## A search through crystals that contain magnesium for a given elastic constant C12

Which of 12 crystals that contain magnesium has an elastic constant C12 of 46 GPa, within 4 GPa? We calculate the elastic constant C12 for one candidate at a time. Each run uses MACE-MPA-0 in MACE 0.3.16. Earlier calculations give the formation energy of every candidate. These values are listed below.

```json
[
  {"candidate": "MgGeSn2O6", "structure": "R3", "formation energy (eV/atom)": -1.8034},
  {"candidate": "MgSnTeS", "structure": "P4/mmm", "formation energy (eV/atom)": -0.6191},
  {"candidate": "MgZnGa4O8", "structure": "F-43m", "formation energy (eV/atom)": -2.1126},
  {"candidate": "Mg3CdO4", "structure": "Pm-3m", "formation energy (eV/atom)": -2.2902},
  {"candidate": "MgSiAs2", "structure": "P3m1", "formation energy (eV/atom)": -0.1603},
  {"candidate": "MgZr2P3Cl", "structure": "P4/mmm", "formation energy (eV/atom)": -1.0332},
  {"candidate": "Mg2Pd", "structure": "P6_222", "formation energy (eV/atom)": -0.5191},
  {"candidate": "MgHg3S2O2", "structure": "P3m1", "formation energy (eV/atom)": -0.6021},
  {"candidate": "Mg2SbBr", "structure": "R-3m", "formation energy (eV/atom)": -0.7083},
  {"candidate": "Ca2MgO3", "structure": "P-3m1", "formation energy (eV/atom)": -2.9424},
  {"candidate": "CaMgPt3O8", "structure": "R3m", "formation energy (eV/atom)": -1.4247},
  {"candidate": "La2MgPb", "structure": "P6_3/mmc", "formation energy (eV/atom)": -0.1658}
]
```

Earlier results for crystals that contain magnesium show a trend. Those with a higher formation energy mostly have a lower elastic constant C12. We use this to choose the next candidate.

La2MgPb is calculated first. Its elastic constant C12 is 31 GPa. Too low. We move to a lower formation energy and choose Mg2Pd (-0.5191 eV/atom). The result is 47 GPa. The result is close enough to the target. This crystal is the answer.